In this section, 12 single layers were searched for one with an electron affinity of 2.3 eV to within 0.2 eV. The runs were made one after another with rVV10 in VASP. All structures used here had first been relaxed with PBEsol. Earlier calculations had already given the band gap for every candidate. These values are collected below.

```
candidate  band gap (eV)
AlBN2               3.10
SnO2                2.68
CrPS4               0.68
GeSiO3              4.23
As4Se5S             0.72
BN                  4.42
AlN                 2.73
Bi4Se5S             0.82
PtO2                1.72
Sb4Se5S             0.47
In4Se5S             0.36
AlB3N4              3.86
```

Previous results had indicated that, among single layers, a larger band gap usually meant a smaller electron affinity, and candidates were chosen with this in view.

A first calculation, for Sb4Se5S, gave an electron affinity of 4.9 eV. This was too high, so a crystal with a larger band gap was taken next: SnO2, whose band gap was 2.68 eV. It gave 5.8 eV. Contrary to the rule of thumb, SnO2 gave a value further from the target. The band gap was thus not the only factor, and the search continued. Since the result was too high, the search moved to BN, a crystal with a larger band gap of 4.42 eV. Its value was 1.4 eV. A straight line through the last two results put the target at a band gap of about 4.06 eV. Of the candidates left, GeSiO3 came nearest, at 4.23 eV, and it gave 1.8 eV. Since the result was too low, the search moved to AlB3N4, a crystal with a smaller band gap of 3.86 eV. Its value was 1.8 eV. This was too low, so a crystal with a smaller band gap was taken next: AlBN2, whose band gap was 3.10 eV. It gave 2.2 eV. The crystal examined last was accordingly the one being looked for.